The question addressed here is which of 10 crystals of space group P-4m2 that contain oxygen reaches a band gap of 3.2 eV, with a tolerance of 0.2 eV. It is answered by calculating the band gap with PBE0@PBE in GPAW, candidate by candidate. Relaxation of the crystal structures had been carried out beforehand with r2SCAN.

The values of the mean atomic mass, known beforehand for all candidates, are given in the table below.

\begin{tabular}{lr}
\hline
candidate & mean atomic mass (u) \\
\hline
Si3SnO8 & 27.6 \\
Zr3HfO8 & 48.3 \\
Zn3CdO4 & 46.6 \\
LaTaO4 & 64.0 \\
ZrSi3O8 & 25.3 \\
TaBiO4 & 75.7 \\
Mg3CdO4 & 31.2 \\
Si3GeO8 & 23.7 \\
TaAsO4 & 53.3 \\
YTaO4 & 55.6 \\
\hline
\end{tabular}

Previous results for crystals of space group P-4m2 that contain oxygen suggest that the band gap is mostly smaller when the mean atomic mass is higher, and the candidates are chosen accordingly. Zr3HfO8 is taken as the starting candidate, and its band gap is found to be 6.9 eV. Too high, so TaBiO4 is tried next, with a higher mean atomic mass of 75.7 u. Its result is 3.3 eV. With this result inside the tolerance, the crystal sought has been found after two runs.